The question is which of 14 films with (10-10) faces has an electron affinity of 4.2 eV, within 0.1 eV. The electron affinity is calculated with HSE06@PBE in GPAW 26.7.0, one candidate at a time. Structures were not relaxed in this step. They had been relaxed beforehand with PBEsol.

For each candidate, the band gap was calculated earlier. The table below collects these values.

\begin{tabular}{lrrr}
\hline
candidate & crystal structure & film & band gap (eV) \\
\hline
CdS(10-10) & wurtzite & 3.6 Å & 2.919 \\
BP(10-10) & wurtzite & 5.5 Å & 1.706 \\
SrCa2F6(10-10) & P-3m1 & 13.6 Å & 7.707 \\
MgSe(10-10) & wurtzite & 18.3 Å & 3.532 \\
AlP(10-10) & wurtzite & 10.0 Å & 2.588 \\
GaN(10-10) & wurtzite & 13.8 Å & 2.876 \\
PbSnS2(10-10) & R-3m & 8.3 Å & 0.878 \\
Ga4BN5(10-10) & – & 14 Å, B at the surface & 3.195 \\
BaCl2(10-10) & P-62m & 6.9 Å & 6.670 \\
Al3In3SbAs3P2(10-10) & P31m & 12.4 Å & 1.728 \\
Ga4InN5(10-10) & – & 14 Å, In at the surface & 1.580 \\
Ga5InAs6(10-10) & P31m & 6.1 Å & 1.507 \\
Sr2MgH5Br(10-10) & – & 9 Å, Br at the surface & 3.231 \\
ZnO(10-10) & wurtzite & 11.2 Å & 2.555 \\
\hline
\end{tabular}

The choice of candidates relies on earlier results for films with (10-10) faces. There, the electron affinity mostly falls as the band gap rises. Those with a larger band gap mostly have a smaller electron affinity.

The first calculation is for Ga4BN5(10-10). The result is 3.5 eV. The result falls short. The search moves to a smaller band gap. The candidate is BP(10-10), at 1.706 eV. The result is 4.2 eV. The condition is fulfilled by this crystal. No further candidates are examined.